### Crystals of space group P1 that contain oxygen: a search by density

I look among 13 crystals of space group P1 that contain oxygen for one with a density of 2.5 g/cm³, within 0.2 g/cm³. Each candidate is calculated separately with PBEsol in the unnamed code.

For each candidate I already have the mean atomic mass, shown in the table below.

```
candidate     mean atomic mass (u)
ScInSiGeO7                   33.86
Si3CO8                       18.69
TiSiGeSnO8                   32.94
TaNb5O15                     42.16
Li8SeS3O16                   17.38
Pb2BiSb3S6O6                 70.95
Li2H6SeSO10                  14.55
LaYSiGeO7                    40.05
Cs3KTl4O4                   109.95
PbBiSbS3O3                   75.79
ScGa2InO6                    39.52
CsK3Tl4O4                    94.31
AlInSO2                      41.17
```

To pick candidates, I rely on what earlier results show for crystals of space group P1 that contain oxygen: those with a higher mean atomic mass mostly have a higher density.

1. The first candidate is PbBiSbS3O3, and its density comes out as 6.5 g/cm³.
2. This is too high, so I take a crystal with a lower mean atomic mass next: Li2H6SeSO10, whose mean atomic mass is 14.55 u. It gives 2.5 g/cm³.

It matches the target of 2.5 g/cm³ within the tolerance, so this is the crystal I was looking for.